To find the biaxial strain in the (001) plane at which the volume per atom of Mn6AlGa (Cmmm) comes to 12.57 Å³ (within 0.02 Å³), I did a series of PET-OMat-S calculations with UPET 0.3.1. Only 0, +0.8, +1.6 and +2.4 % are available as settings for these runs.

At 0 %, the first result was 12.41 Å³. With the current value too low, and given that stretching a crystal usually gives it more volume, the sensible next step was +1.6 %. It produced 12.69 Å³.

Going by a straight line through the last two points, about +0.91 % should hit the target. The nearest setting, +0.8 %, gave 12.57 Å³. Since that falls inside the tolerance, no further runs were needed. In total it took three runs.

In case it helps, the table below has each of these runs, in the order they were made.

```
strain (%)  volume per atom (Å³)
0                          12.41
1.6                        12.69
0.8                        12.57
```